Finding the biaxial strain in the (001) plane at which Al (fcc) attains a target volume per atom

I searched for the biaxial strain in the (001) plane at which the calculated volume per atom of Al (fcc) equals 15.301 Å³ within 0.030 Å³. All runs used PBEsol+D3(BJ) in Quantum ESPRESSO. Only a fixed set of settings could be run, namely -1, 0, +1 and +2 %.

At +1 %, the first calculation yielded 15.780 Å³. It is known that stretching a crystal usually gives it more volume. Because the current value was too high, this pointed to -1 % as the next setting, and the run there gave 15.309 Å³. With this value inside the tolerance, I ended the search, having made two runs.